For 13 crystals of space group R3, the question is which one has a formation energy of -2.50 eV/atom within 0.10 eV/atom. Runs use PBE with Quantum ESPRESSO, one crystal at a time. The mean atomic mass is already known for each candidate:

| candidate | mean atomic mass (u) |
|---|---|
| YGa2BiO6 | 53.33 |
| Co3IrSi4 | 60.17 |
| Na2NbSbO6 | 35.66 |
| Lu2ScAlO6 | 51.79 |
| CrCuGe2O6 | 35.68 |
| YAl2GaO6 | 30.86 |
| AlIn6Sb7 | 112.02 |
| BaCo2AsPO8 | 37.62 |
| Cu2MoSnSe6 | 81.56 |
| Cr2InBiO6 | 52.38 |
| Sc2MnFeO6 | 29.67 |
| KNaTaNbO6 | 43.19 |
| Li2BiSbO6 | 44.06 |

Within crystals of space group R3, earlier data link a higher mean atomic mass with a higher formation energy in most cases. This guides the choice, and the rule is not applied beyond crystals of space group R3.

First candidate: YGa2BiO6, giving -2.04 eV/atom. This is too high, so a crystal with a lower mean atomic mass is next: KNaTaNbO6, with 43.19 u. It gives -2.57 eV/atom. This matches the target of -2.50 eV/atom within the tolerance, so the crystal is the one looked for.